A maximum zone-centre phonon frequency without LO shift of 327 cm⁻¹, within 6 cm⁻¹, is the target for a search among 11 crystals that contain tellurium. Each candidate is calculated in turn with PET-OMAD-S in UPET. Each candidate is listed below with its known mean atomic mass.

<table>
<tr><th>candidate</th><th>structure</th><th>mean atomic mass (u)</th></tr>
<tr><td>GeSb2Te2Se2</td><td>Imm2</td><td>104</td></tr>
<tr><td>GeSn4Te5</td><td>I4</td><td>119</td></tr>
<tr><td>Pb4TeSeS2</td><td>R3m</td><td>137</td></tr>
<tr><td>MgAg2SnTe3S</td><td>Cc</td><td>97</td></tr>
<tr><td>MoTeS</td><td>F-43m</td><td>85</td></tr>
<tr><td>Hg6TeSe2S3</td><td>Cm</td><td>132</td></tr>
<tr><td>NaLiHgTe2</td><td>P-4m2</td><td>97</td></tr>
<tr><td>MgCd2Te3</td><td>P3m1</td><td>105</td></tr>
<tr><td>AlInTe3</td><td>P6_3/mmc</td><td>105</td></tr>
<tr><td>Cd6HgTe6Se</td><td>Cm</td><td>123</td></tr>
<tr><td>MgSn2Pb3Te6</td><td>C2/m</td><td>137</td></tr>
</table>

For crystals that contain tellurium, earlier results indicate that the maximum zone-centre phonon frequency without LO shift is mostly lower where the mean atomic mass is higher. Candidates are chosen accordingly.

Calculation of the first candidate, MgCd2Te3, yields 251 cm⁻¹.

As the last value lies below the target, MgAg2SnTe3S, with a lower mean atomic mass of 97 u, follows. It yields 331 cm⁻¹.

This result is close enough to 327 cm⁻¹, and the crystal is taken as the one sought. In total, two runs were made.